This exercise looks for a density of 3.11 g/cm³, within 0.10 g/cm³, among 9 crystals that contain gallium. Candidates are run one after the other with PET-MAD-S 1.6 in UPET 0.3.1. The following table gives the known mean atomic mass for each candidate.

| candidate | mean atomic mass (u) |
|---|---|
| Al5GaSbAs3P2 (Cm) | 51.1 |
| SrZn2Ga2 (Imm2) | 71.6 |
| ScGaP2 (P-4m2) | 44.2 |
| GaMo2 (P6_3/mmc) | 87.2 |
| GaB3P4 (P-43m) | 28.3 |
| Ga4As2PN (R3m) | 59.2 |
| AlGa2In2BAs6 (Cm) | 71.4 |
| Al2GaSb2As (Imm2) | 73.7 |
| GaAl3As4 (Amm2) | 56.3 |

Earlier results for crystals that contain gallium suggest a rule. Those with a higher mean atomic mass mostly show a higher density, and this steers the choice.

First we calculate SrZn2Ga2: the density is 5.93 g/cm³.

Since the value is above the target, the next choice is ScGaP2, whose mean atomic mass is lower at 44.2 u. The result is 3.18 g/cm³.

This crystal meets the target of 3.11 g/cm³, and the search stops here.